**Screening crystals that contain lanthanum for a target band gap**

Which of 10 crystals that contain lanthanum has a band gap of 3.671 eV, within 0.100 eV? The band gap is calculated with AM05 in SIESTA 5.4.2, one candidate at a time. The crystal structures were relaxed beforehand with PBE.

Already known for all candidates is the mean atomic mass:

| candidate | structure | mean atomic mass (u) |
|---|---|---|
| La4InSi4Sn | P4/m | 90.15 |
| La2CrFeO6 | R-3 | 48.17 |
| La4InGe4Sn | P4/m | 107.97 |
| LaCrO3 | Pnma | 47.78 |
| Ba2LaNbO6 | C2/m | 60.25 |
| LaAsTe3 | P2_1/m | 119.33 |
| LaYAl2O6 | I-42m | 37.78 |
| LaScTiSnO6 | F-43m | 44.64 |
| LaAl2BiO6 | I-42m | 49.78 |
| LaAl2BiO6 | R32 | 49.78 |

Among crystals that contain lanthanum, those with a higher mean atomic mass have mostly had a smaller band gap in earlier results, and the choice of candidates follows this.

For LaCrO3, the first candidate, the band gap is 0.577 eV. The result is too low, so LaYAl2O6 follows, with a lower mean atomic mass of 37.78 u. It yields 3.606 eV. With the result inside the tolerance of the target, this crystal is the one sought. The search took two runs.